Using SevenNet and SevenNet-l3i5, a series of runs was performed on Cu3AuSn4 (P2/m) to locate the strain along [100] under uniaxial stress at which its density equals 8.779 g/cm³ within 0.007 g/cm³. Calculations are available only at -1.5, 0, +1.5 and +3 %.

The first run, at 0 %, gives 8.766 g/cm³.

So far the value is too low. It is known that stretching a crystal usually lowers its density. The search therefore continues with -1.5 %, and the result is 8.803 g/cm³.

Neither -1.5 % nor 0 %, the two neighbouring settings whose results enclose 8.779 g/cm³, comes within the tolerance. The nearer result belongs to 0 % and amounts to 8.766 g/cm³. A linear estimate between the two points gives about -0.5 % for the target.